# Finding a target band gap among crystals of space group I-42d

Among 9 crystals of space group I-42d, I searched for one with a band gap within 0.040 eV of 1.370 eV, calculating the candidates one at a time with WC in FLEUR MaX-R8.1. For the structures I relied on a prior relaxation with HSE06.

Below, each candidate is listed with its known mean atomic mass.

| candidate | mean atomic mass (u) |
|---|---|
| AlAgSe2 | 73.2 |
| GeS2 | 45.6 |
| MgSiP2 | 28.6 |
| MgGeP2 | 39.7 |
| ZnSnAs2 | 83.5 |
| GaCuTe2 | 97.1 |
| CuBSe2 | 58.1 |
| ScCuS2 | 43.2 |
| Al2GeSe | 51.4 |

I relied on a trend seen in earlier results for crystals of space group I-42d: where the mean atomic mass is higher, the band gap mostly falls. A first run for Al2GeSe gives 1.139 eV. The result lies below the target, so the next candidate was ScCuS2, with a lower mean atomic mass of 43.2 u. Its result is 1.131 eV. The rule of thumb failed for ScCuS2, whose result moved away from the target. The mean atomic mass is not the only factor, so I went on with the search. Since the result is too low, the next candidate has a lower mean atomic mass. I chose MgGeP2 (39.7 u), which gives 1.333 eV. This is the crystal sought, with a value that matches 1.370 eV within the tolerance.